Which of 10 crystals of two elements has a band gap of 7.0 eV, to within 0.1 eV? Candidates are calculated one after another with WC in ABINIT. The calculations start from structures that had already been relaxed at the PBE level.

For all candidates, the mean atomic mass is available in advance, as shown below.

| candidate | structure | mean atomic mass (u) |
|---|---|---|
| ZrHf | R-3m | 134.86 |
| CdF2 | fluorite | 50.14 |
| ZrHf | CsCl type | 134.86 |
| GaP | zinc blende | 50.35 |
| SnC | wurtzite | 65.36 |
| SnO2 | P6_222 | 50.24 |
| GaSb | zinc blende | 95.74 |
| CdO | rock salt | 64.20 |
| CdTe | rock salt | 120.00 |
| CaF2 | fluorite | 26.02 |

In earlier results for crystals of two elements, those with a higher mean atomic mass have, for the most part, a smaller band gap. The selection of candidates takes this into account.

The initial calculation, for ZrHf (R-3m), returns 0.0 eV. This lies below the target. With its lower mean atomic mass of 26.02 u, CaF2 is calculated next and gives 7.0 eV. With this result inside the tolerance, the crystal sought has been found after two runs.